### Dependence of the ionisation energy of SnO (P4/nmm) on number of layers, with a search for a set value

The aim is to find the number of layers that brings the ionisation energy of SnO (P4/nmm) to 4.57 eV within 0.03 eV, using rev-vdW-DF2 calculations performed in Quantum ESPRESSO 7.5. The available runs are restricted to the settings 1, 2, 3 and 4 layers.

The search starts at 2 layers, where the result is 4.78 eV. This is above the target, and a single run does not show in which direction to move. A second run is therefore made at 4 layers. It gives 4.48 eV.

The target is bracketed by the runs at 2 layers and 4 layers. The next run, at 3 layers, gives 4.56 eV. The value is within the tolerance of the target, so the search stops here, after three runs in total.